## Finding the pressure that gives Si4GeSnO12 (C2) a target band gap

Calculations with HSE06@PBE in GPAW are used to find out at which pressure the band gap of Si4GeSnO12 (C2) equals 5.592 eV, to within 0.006 eV. The crystal structures used here were relaxed beforehand with PBEsol. Runs are available only at the following settings: 0, 2, 4 and 8 GPa.

At 8 GPa, the first calculation gives 5.701 eV. The first run used the setting at one end of the available range, and its result was too high. Only settings on one side of it remain, so the next run uses 2 GPa, which gives 5.647 eV.

The change was in the right direction but too small. Moving further, to 0 GPa, gives 5.590 eV. This value matches 5.592 eV within the tolerance, which ends the search.